Using LAK in VASP 6.6.1, we look for the strain along [100] under uniaxial stress that brings the uniaxial stress of Bi2SeO2 (I4/mmm) to 0.8 GPa, with a tolerance of 0.2 GPa. The available settings are limited to -1.5, -0.75, +0.75 and +1.5 %.

The first calculation is done at +1.5 %. It comes out at 1.8 GPa. Our current value is too high, and more stretching needs more tensile stress. The search therefore moves to -0.75 %, which gives -0.9 GPa. Drawing a straight line through the last two results, we expect the target near +0.67 %. We take the closest available setting, +0.75 %, and get 0.9 GPa. This is close enough to the target, and no further runs are needed.

To close this part, the table below shows each of the runs in turn, in the order they were made.

| strain (%) | uniaxial stress (GPa) |
|---|---|
| 1.5 | 1.8 |
| -0.75 | -0.9 |
| 0.75 | 0.9 |